Progress on a search of crystals of three elements by band gap

The question is which of 14 crystals of three elements has a band gap of 3.290 eV, within 0.040 eV. We calculate the band gap with LDA in GPAW 26.7.0, one candidate at a time. We did not relax the structures with the same method. They had been relaxed with PBE+D3(BJ) before these calculations. Below is the mean atomic mass of each candidate, which is available before any of the new calculations.

| candidate | mean atomic mass (u) |
|---|---|
| Ti2CO2 (I-4m2) | 27.9 |
| NbWS4 (P-3m1) | 67.5 |
| Ir2TeSe3 (P3m1) | 124.8 |
| Hf3TiS8 (P-3m1) | 70.0 |
| Ta2TeSe3 (P3m1) | 121.1 |
| CuPS2 (Pnma) | 39.7 |
| Al2TeSe (R3m) | 65.1 |
| VAlS4 (P2/m) | 34.4 |
| Sb2Te2O (P4/nmm) | 102.9 |
| GeSnF8 (C2/m) | 34.3 |
| ZnSn3O4 (P4mm) | 60.7 |
| Zr4SeS7 (P3m1) | 55.7 |
| SnBr2F2 (Cmmm) | 63.3 |
| Ta4RuS8 (P-3m1) | 83.2 |

Within crystals of three elements, earlier results link a higher mean atomic mass to a smaller band gap in most cases. This relation shapes the choice of candidates.

For the first candidate, Ta2TeSe3, the result is 0.000 eV. The result is below the target, which points to a crystal with a lower mean atomic mass. Next is GeSnF8 (34.3 u), giving 3.276 eV. That matches the target of 3.290 eV within the tolerance, and the search ends after two runs.